## Search for the biaxial strain in the (001) plane that gives Zr2HfTiO8 (Pm) a target minimum direct gap

The question is at which biaxial strain in the (001) plane the minimum direct gap of Zr2HfTiO8 (Pm) reaches 3.376 eV, within 0.020 eV. Calculations with PBEsol in VASP answer it. Calculations can be performed at -3, -1.5, 0, +1.5 and +3 % and at no other setting.

The search starts at 0 %. The result is 3.479 eV. This value is too high. One run does not show which way to go. A second run is therefore made at -1.5 %. It gives 3.535 eV. By a straight line through the last two points, the target lies near +2.8 %. +3 % is the nearest setting available. It yields 3.374 eV. This value is within the tolerance around the target of 3.376 eV. The search is complete after three runs.